This search looks for the biaxial strain in the (100) plane that gives GaAlN2 (Pmn2_1) a minimum direct gap of 4.968 eV, with a tolerance of 0.030 eV. All runs use GLLB-SC in GPAW. All calculations use crystal structures relaxed previously with PBEsol. Runs are available only at -3, -1.5, 0, +1.5 and +3 %.

Starting at −1.5 % gives a value of 4.879 eV. The first value falls short of the target. A run at 0 % is needed to show the direction and yields 4.652 eV. The last step went the wrong way, so the next run is on the other side, at −3 %. It gives 4.964 eV. This meets the target of 4.968 eV within the tolerance, and the search stops after three runs.

Below, each run appears in the order in which it was made.

```
strain (%),minimum direct gap (eV)
-1.5,4.879
0,4.652
-3,4.964
```